Out of 13 crystals that contain gold, the goal is one with an effective electron mass of 1.34 mₑ, within 0.02 mₑ. Candidates are calculated one after another with PBEsol in CP2K 2026.2. Before these calculations, the structures had been relaxed with a different method, r2SCAN. Previous calculations have already provided the band gap of all candidates, as shown here:

```json
[
  {"candidate": "Rb2Au2I3Cl3 (P1)", "band gap (eV)": 0.37},
  {"candidate": "RbAuCl3 (C2/m)", "band gap (eV)": 0.80},
  {"candidate": "Rb2Au2I5Cl (Cm)", "band gap (eV)": 0.64},
  {"candidate": "LiAuBr2 (R-3m)", "band gap (eV)": 0.58},
  {"candidate": "Cs3AuGe4 (Pmmn)", "band gap (eV)": 0.84},
  {"candidate": "Rb2Au2ICl5 (P1)", "band gap (eV)": 0.55},
  {"candidate": "NaAuH2S2 (Pm)", "band gap (eV)": 1.05},
  {"candidate": "NaAuC2N2 (R-3)", "band gap (eV)": 1.22},
  {"candidate": "NaAuBr2 (R-3m)", "band gap (eV)": 0.64},
  {"candidate": "RbAuI3 (C2/m)", "band gap (eV)": 0.70},
  {"candidate": "ZnAu2O4 (I4_1/a)", "band gap (eV)": 1.27},
  {"candidate": "AlAuSeS (I2_12_12_1)", "band gap (eV)": 0.72},
  {"candidate": "KAuH2S2 (Pm)", "band gap (eV)": 1.13}
]
```

What helps in picking candidates is that, for crystals that contain gold, earlier results mostly pair a larger band gap with a larger effective electron mass.

First up is LiAuBr2, with an effective electron mass of 0.23 mₑ. We are below the target, so I chose ZnAu2O4, which has a larger band gap (1.27 eV). The calculation gives 1.33 mₑ. The answer is ZnAu2O4, with 1.33 mₑ, found after two runs.